Which biaxial strain in the (001) plane gives FeCo4Pt3 (I4/mmm) the wanted volume per atom

The question for FeCo4Pt3 (I4/mmm) is which biaxial strain in the (001) plane gives a volume per atom of 13.086 Å³ within 0.020 Å³. Runs with PET-OMat-S in UPET settle it. Only the settings 0, +1, +2 and +3 % can be computed, and the search is restricted to them.

Starting from +2 %, the calculation returns 13.195 Å³.

The value so far is too high. Since stretching a crystal usually gives it more volume, the next run moves to +1 %. It gives 13.092 Å³. The result is close enough to 13.086 Å³, and no further runs are needed.